Using r2SCAN in the unnamed code, I look for the pressure at which ScInCdO4 (R3m) reaches a lattice parameter a of 3.4388 Å, within 0.0030 Å. The settings I can compute are limited to 0, 2.5, 5, 7.5 and 10 GPa.

Run one, at 0 GPa: 3.4581 Å. So far the result is too high. Because pressure usually shortens the lattice parameters, the next run used 2.5 GPa. It gives 3.4405 Å. This meets the target within the tolerance, which ends the search after two runs.